# Finding the share of Zn replaced by Hg that gives ZnTe (zinc blende) its target bulk modulus

This memo tracks a search: for ZnTe (zinc blende), what share of Zn replaced by Hg brings the bulk modulus to 44.6 GPa within 0.4 GPa? Each run uses PBEsol in Quantum ESPRESSO. The settings available for runs are 0, 25, 50, 75 and 100 %, and only those.

We start at 0 % and get 51.1 GPa. Run one was already at the end of the range, and the value was too high. That leaves one direction to go, so the next run used 25 %. Result: 49.1 GPa. A straight line through the last two runs reaches the target at about 81 %. The nearest available setting is 75 %, which gives 44.4 GPa. That is inside the tolerance, so the search stops here after three runs.